Which of 13 crystals of space group P4/nmm has a band gap of 1.69 eV, to within 0.20 eV? To find out, the band gap is calculated for one candidate at a time with AM05 in Quantum ESPRESSO 7.5. The crystal structures had already been relaxed with r2SCAN before these calculations were made. For every candidate, the mean atomic mass is known in advance:

```
candidate  mean atomic mass (u)
TiAu                        122
CaClF                        32
VAu                         124
ZrAu                        144
BaClF                        64
LaCuSeO                      74
PbClF                        87
WMoSi4                       65
TaAu                        189
LaCuSO                       63
LaTeCl                      101
SnClF                        58
SrClF                        47
```

Earlier results for crystals of space group P4/nmm show that those with a higher mean atomic mass mostly have a smaller band gap, which helps to guide the choice. The first candidate is SnClF, with a band gap of 2.34 eV. Since the value is above the target, a crystal with a higher mean atomic mass comes next. LaCuSeO, whose mean atomic mass is 74 u, yields 1.46 eV. From the last two results, the linear estimate is a mean atomic mass of about 70 u. WMoSi4 comes nearest among those not yet tried, with 65 u, and gives 0.00 eV. Contrary to the rule of thumb, WMoSi4 takes us further from the target, a reminder that the mean atomic mass is not the whole story. We carry on. To bring the value up, the next choice has a lower mean atomic mass: LaCuSO, at 63 u, giving 1.63 eV. This is the crystal being sought, so the search ends here.